Selecting from crystals that contain tin by density

Calculations with r2SCAN in VASP 6.6.1 are used to find which of 13 crystals that contain tin has a density of 6.37 g/cm³ to within 0.30 g/cm³, treating one candidate at a time. The table below gives the known mean atomic mass of every candidate.

| candidate | structure | mean atomic mass (u) |
|---|---|---|
| NiAuSn8 | C222 | 120.53 |
| NiCuAg2Sn2 | Immm | 95.90 |
| In3Ni3Sn2 | Pm | 94.74 |
| CdAg2SnTe4 | I-42m | 119.66 |
| SnSiO4 | Pmn2_1 | 35.13 |
| Ni3Cu3Sn2 | Pmm2 | 75.52 |
| Au2Sn | I4/mmm | 170.88 |
| Ir5Sn7 | I4mm | 149.34 |
| Zr3Hf3AlSn | R-3 | 119.35 |
| NiAuSn2 | P3m1 | 123.27 |
| CdSnSeS | R3m | 85.54 |
| Si3Ge5SnPb | Cm | 77.33 |
| Zr6AlSnC2 | Fm-3m | 71.71 |

Earlier results for crystals that contain tin show that those with a higher mean atomic mass mostly have a higher density. This guides the choice of candidates. The first crystal taken up is Ir5Sn7, and its density is found to be 12.47 g/cm³. To bring the result down, a candidate with a lower mean atomic mass is needed. The next calculation is for Zr6AlSnC2, with a mean atomic mass of 71.71 u, and gives 6.36 g/cm³. The crystal thus meets the target of 6.37 g/cm³, and the search concludes.